## Dependence of the density of Au2S (Pn-3m) on pressure

The question addressed here is at which pressure the density of Au2S (Pn-3m) reaches 9.721 g/cm³, within 0.020 g/cm³. It is answered by HSE06 calculations in VASP. Calculations can be carried out only at 0, 1, 2 and 4 GPa.

The first run, at 0 GPa, gives 9.482 g/cm³.

The current value is too low. It is known that pressure raises the density. The search therefore moves to 1 GPa, which yields 9.611 g/cm³.

A straight line through the last two runs reaches the target at about 1.9 GPa. The nearest available setting, 2 GPa, gives 9.733 g/cm³.

Since this is within the tolerance, the search terminates here, having required three runs.